### Which of the nitrogen-doped crystals has the wanted substitution energy?

Here the question is which of 12 nitrogen-doped crystals has a substitution energy of 4.02 eV, within 0.07 eV. To answer it, I calculate the substitution energy with SevenNet-l3i5+D3(BJ) in SevenNet 0.13.0, one crystal at a time. I start from the change in volume per atom of each candidate, known from earlier calculations:

```
candidate	crystal structure	defect	change in volume (%)
Y2SiGeO7	Cm	N-doped, cell of 33 atoms	0.8
NaNbO3	R3c	N-doped, cell of 30 atoms	0.8
Ta2O5	C2/m	N-doped, cell of 28 atoms	2.2
GaInO3	R32	N-doped, cell of 40 atoms	0.6
CdO	P4_2/mnm	N-doped, cell of 32 atoms	-0.1
SiO2	P3_121	N-doped, cell of 27 atoms	0.5
ScIn2Cu3O6	C2/m	N-doped, cell of 36 atoms	0.4
La2O3	C2/m	N-doped, −1% biaxial strain in the (11-20) plane, cell of 30 atoms	0.4
Ca3PbO	Pm-3m	N-doped, cell of 35 atoms	0.0
ZrTiPb2O6	Pmm2	N-doped, cell of 40 atoms	0.3
Lu2TaNbO8	P2	N-doped, cell of 24 atoms	0.5
ScAlCu2O4	P-3m1	N-doped, cell of 32 atoms	0.6
```

Earlier results for nitrogen-doped crystals show that those with a larger change in volume per atom mostly have a higher substitution energy. I use this to guide my choice. I begin the search with N-doped Ta2O5 and obtain a substitution energy of 4.53 eV. Since the value is too high, I choose a crystal with a smaller change in volume per atom, namely N-doped Y2SiGeO7 at 0.8 %. Its result is 5.36 eV. The result for N-doped Y2SiGeO7 moved away from the target, against the rule of thumb, so the change in volume per atom is not all that counts. I carry on with the search. Since the value is too high, I choose a crystal with a smaller change in volume per atom, namely N-doped CdO at −0.1 %. Its result is 4.01 eV. This is the crystal I was looking for, so the search ends here.